At which strain along [001] under uniaxial stress does the band gap of MgSiSnO5 (Amm2) reach 2.84 eV, within 0.01 eV? We answer this with r2SCAN calculations in the unnamed plane-wave code. Only the settings 0, +0.8, +1.6 and +2.4 % can be used.

First run: 0 %, giving 3.08 eV. The first run was at an end of the available range, and the result came out too high. This leaves settings on one side only. The next choice is +0.8 %, which gives 3.01 eV. Drawing a straight line through the last two results gives about +2.74 %. At +2.4 %, the nearest setting, the result is 2.84 eV. The target is met within the tolerance, and the search is complete.